For FeNi (Pmmn), the aim is to find the biaxial strain in the (001) plane at which the in-plane stress comes to 2.88 GPa, within 0.60 GPa, using PET-OMat-S calculations in UPET. Only the settings -2, -1, +1 and +2 % were available for the runs.

First, −1 % is tried, giving −3.13 GPa. It is known that more stretching needs more tensile stress. With the present value too low, the next run therefore uses +2 %, which yields 5.82 GPa. A straight line through the last two runs reaches the target at about +1.0 %. The nearest available setting is +1 %, and it gives 3.00 GPa. This is within the tolerance, so the search ends here.